Here I looked for the pressure that gives Mn3CdTe4 (P-3m1) a mean nearest-neighbour distance of 2.854 Å, allowing a deviation of 0.009 Å. All runs used MACE-MPA-0 in MACE 0.3.16. One thing to be aware of is that the setting cannot be varied freely. Runs are possible at 0, 1.5, 3, 4.5 and 6 GPa and at no other values.

A first run at 0 GPa gives 2.918 Å.

The current result is too high, and pressure usually brings the atoms closer together. Putting those two together, the next setting to try was 3 GPa. It gave 2.854 Å.

That is within the tolerance, so the search stops here.